To find which of 8 films that contain bromine came to an ionisation energy of 5.441 eV, within 0.060 eV, candidates were calculated singly in VASP 6.6.1 with SCAN. Before these calculations, all structures had been relaxed with PBE.

Earlier calculations had given the band gap for each candidate, listed in the table below.

| candidate | crystal structure | film | band gap (eV) |
|---|---|---|---|
| RbKIBr(110) | P4/mmm | 14.1 Å | 4.6 |
| CsKBr2(11-20) | R-3m | 7.5 Å | 4.2 |
| NaBr(110) | rock salt | 10.6 Å | 4.3 |
| CsLiBr2(100) | P4/nmm | 15.7 Å | 4.9 |
| BaBrCl(100) | P4/nmm | 4.9 Å | 5.8 |
| ZnCdBrN(11-20) | R3m | 5.2 Å | 0.9 |
| KBrO3(11-20) | R3m | 12.1 Å | 4.6 |
| Mg2PBr(11-20) | R3m | 8.5 Å | 1.6 |

The search was guided by a trend seen earlier for films that contain bromine: where the band gap was larger, the ionisation energy was mostly higher as well.

1. The first candidate was NaBr(110), whose ionisation energy came out as 6.246 eV.
2. The value lay above the target, so Mg2PBr(11-20), with a smaller band gap (1.6 eV), followed. It gave 5.426 eV.

This was the crystal sought, and the search ended after two runs.